Biaxial strain in the (111) plane and the mean nearest-neighbour distance of SiC (zinc blende)

The question here is at which biaxial strain in the (111) plane the mean nearest-neighbour distance of SiC (zinc blende) comes within 0.001 Å of 1.882 Å. I answered it with PBE calculations in VASP. Only the settings -1.5, -1, -0.5 and 0 % are open to calculation here.

A first calculation at 0 % gives 1.896 Å.

The current value is too high. From physics, stretching a crystal usually moves its atoms apart. The next setting is therefore -1 %, and there the value is 1.882 Å. The result meets the target of 1.882 Å within the tolerance, so the search ends after two runs.